Calculations with PBEsol in VASP were used to find the share of P replaced by As that brings the maximum zone-centre vibration frequency of GaPO4 (P3_121) to 1150 cm⁻¹ within 1 cm⁻¹. Calculations are available only at 0, 33.3, 66.7 and 100 %.

A first run was made at 66.7 %. It gives 1113 cm⁻¹. Too low. With only one run, the direction is unknown, so 0 % was tried next. The result is 1152 cm⁻¹.

The target lies between the results at 0 % and 66.7 %, so the next run was made at 33.3 %, which gives 1149 cm⁻¹. This meets the target within the tolerance, so the search terminates. An interpolation between the runs gives about 22.2 % as the setting for exactly 1150 cm⁻¹.

The runs are collected below in the order in which they were made.

| share replaced (%) | max. vibration at Γ (cm⁻¹) |
|---|---|
| 66.7 | 1113 |
| 0 | 1152 |
| 33.3 | 1149 |